Among 11 crystals that contain aluminium, we look for one with a formation energy of −0.7103 eV/atom, within 0.0300 eV/atom, calculating each candidate separately with PBEsol in the unnamed plane-wave code.

For each candidate, the volume per atom is already available from earlier calculations.

```
candidate	volume per atom (Å³)
Al3Cu2 (P-3m1)	14.49
ThAl8Pd4 (I4/mmm)	16.22
Al4NiPtIrRu (Pmmm)	13.08
YAlIn2O6 (R3)	11.76
Al2In2Sb3As (Cmm2)	30.03
Al4Ni3Ru (Im-3m)	12.13
AlGa4InSb6 (R3)	29.58
Al3Ni2Au3 (P4mm)	14.39
AlB2SbAsP (Cm)	17.30
AlAu2 (P6_3/mmc)	16.31
AlGaIn3Sb5 (R3m)	32.29
```

Earlier results for crystals that contain aluminium show that those with a larger volume per atom mostly have a higher formation energy. This guides the choice of candidates.

Calculating YAlIn2O6 first gives a formation energy of −2.4325 eV/atom. The result lies below the target. The next candidate therefore has a larger volume per atom: Al2In2Sb3As, at 30.03 Å³, which gives −0.1245 eV/atom. Too high. A smaller volume per atom should help, so AlGa4InSb6 (29.58 Å³) comes next and yields −0.0957 eV/atom. Contrary to the rule of thumb, AlGa4InSb6 took the value further from the target. The volume per atom is clearly not all that counts, and the search continues. To bring the value down, the search moves to a smaller volume per atom. With 17.30 Å³, AlB2SbAsP is chosen, and it gives 0.0733 eV/atom. For AlB2SbAsP, the result moved away from the target. This shows that the volume per atom is not the whole story. The search goes on from here. To bring the value down, the search moves to a smaller volume per atom. With 12.13 Å³, Al4Ni3Ru is chosen, and it gives −0.6805 eV/atom. That matches the target of −0.7103 eV/atom, so this is the crystal that was sought.